**Selecting from crystals that contain nickel by volume per atom**

Problem: which of the 8 crystals that contain nickel has a volume per atom of 13.65 Å³, to within 0.10 Å³? The volume per atom is calculated with PBEsol in the unnamed plane-wave code, one candidate at a time. Known values of mean atomic mass for the candidates:

```
candidate,structure,mean atomic mass (u)
MnFe2Ni4Pd,Pmmm,63
Co3Ni4Cu,P2/m,59
AlCo3Ni4,P2/m,55
NiCu2Pb,Heusler,98
NiRu2,P-62m,87
Ni5GeAs,P4/mmm,63
ZrNi4As2,P4_2/mnm,68
NiPd3,Cu3Au type,94
```

Among crystals that contain nickel, a higher mean atomic mass has mostly gone with a larger volume per atom in earlier results, and we use this to choose.

We begin with ZrNi4As2, which gives 12.95 Å³.

The result is too low, so a crystal with a higher mean atomic mass comes next: NiRu2, with a mean atomic mass of 87 u. It gives 12.45 Å³.

The result for NiRu2 moved away from the target, against the rule of thumb, so the mean atomic mass is not all that counts. The search continues. Since the value falls short of the target, we choose a higher mean atomic mass: NiCu2Pb (98 u), which gives 14.23 Å³.

From the last two results, a straight line places the target at about 94 u in mean atomic mass. We take NiPd3 (94 u) and obtain 13.64 Å³.

This is the crystal we were looking for, so the search ends here.